To find which of 12 crystals of two elements has a transverse speed of sound of 3.657 km/s within 0.080 km/s, I calculated the candidates one by one using SevenNet 0.13.0 at the SevenNet-l3i5 level.

The mean atomic mass of each candidate is already known and is listed below.

```
candidate    structure  mean atomic mass (u)
V2C          CdI2 type                    38
NiPd              Pmmn                    83
NbMo3             Cmmm                    95
GeSn       zinc blende                    96
FePb2           I4/mcm                   157
HfCu         CsCl type                   121
LaB6             Pm-3m                    29
CoPd3       Cu3Au type                    95
TiO2             Fd-3m                    27
InP          rock salt                    73
AgPt            P4/mmm                   151
PdPt3       Cu3Au type                   173
```

The choice was guided by earlier results for crystals of two elements, in which a higher mean atomic mass mostly came with a lower transverse speed of sound.

A first calculation for LaB6 gave 4.237 km/s.

This is too high, so I turned to a crystal with a higher mean atomic mass: InP, whose mean atomic mass is 73 u. It gave 2.149 km/s.

A straight line through the last two results put the target at a mean atomic mass of about 41 u. Of the remaining candidates, V2C came nearest (38 u) and gave 3.621 km/s.

Its value matches the target of 3.657 km/s within the tolerance, so this is the crystal I was looking for.